### Matching the lattice parameter a of CdS (wurtzite) to a target by changing the share of Cd replaced by Zn

Calculations with PBE in SIESTA 5.4.2 are used to find at which share of Cd replaced by Zn the lattice parameter a of CdS (wurtzite) comes to 4.217 Å, within 0.020 Å. The available settings are 0, 33.3, 66.7, 83.3 and 100 %. No other settings can be run.

A first calculation at 83.3 % yields 3.931 Å. This lies below the target. A second setting, 33.3 %, is tried to find the direction. The result is 4.106 Å. Drawing a straight line through the last two results gives about 2 %. At 0 %, the nearest setting, the result is 4.219 Å. That is close enough to 4.217 Å. No further runs are needed.